Candidate search by transverse speed of sound across crystals of space group R3m

Target: a transverse speed of sound of 5.04 km/s, within 0.08 km/s, among 12 crystals of space group R3m. Each candidate is calculated in turn with PBEsol in the unnamed plane-wave code. The table below lists the mean nearest-neighbour distance of each candidate, taken from earlier calculations.

| candidate | mean nearest-neighbour distance (Å) |
|---|---|
| Ge2SnN4 | 1.982 |
| TaWMoC2 | 2.134 |
| Al3GaSb3P | 2.508 |
| AlGa3Sb3P | 2.503 |
| Mg2Be2TeSe3 | 2.373 |
| SiGe4SnN8 | 1.901 |
| Ga4In3P7 | 2.393 |
| Ga7Sb6As | 2.601 |
| Zn2Cd2TeS3 | 2.425 |
| ScIn3N4 | 2.129 |
| AlIn4As2P3 | 2.511 |
| Si3Ge11 | 2.420 |

Within crystals of space group R3m, the mean nearest-neighbour distance and the transverse speed of sound have tended to move in opposite directions: those with a larger mean nearest-neighbour distance mostly have a lower transverse speed of sound. This informs the choice.

A first calculation for Ga4In3P7 returns 3.04 km/s. Too low. Moving to a smaller mean nearest-neighbour distance, the next candidate is SiGe4SnN8 (1.901 Å), which gives 5.04 km/s. Since this crystal fits, the search stops after two runs.